# Screening crystals of space group Pnnm for a given density

Problem: which of 14 crystals of space group Pnnm has a density of 6.133 g/cm³ within 0.500 g/cm³? The density is calculated one candidate at a time with PBE in VASP 6.6.1. The mean atomic mass of each candidate is already known and is listed below.

| candidate | mean atomic mass (u) |
|---|---|
| CrN2 | 27 |
| Sn2Sb | 120 |
| AlN2 | 18 |
| Re2Te | 167 |
| Si2Se | 45 |
| Pd2Br | 98 |
| NiSi2 | 38 |
| Si2C | 23 |
| Be2Cd | 43 |
| GeSb2 | 105 |
| Pt2As | 155 |
| Re2B | 128 |
| AlH3 | 8 |
| Cu2Cl | 54 |

The choice is guided by earlier results for crystals of space group Pnnm, in which a higher mean atomic mass was mostly accompanied by a higher density.

AlH3 is calculated first. Its density is 1.308 g/cm³. Too low. Next: Cu2Cl, with a higher mean atomic mass (54 u). Result: 5.343 g/cm³. The result falls short of the target. The next candidate has a higher mean atomic mass: GeSb2 (105 u), giving 6.279 g/cm³. With 6.279 g/cm³, GeSb2 meets the target of 6.133 g/cm³ after three runs.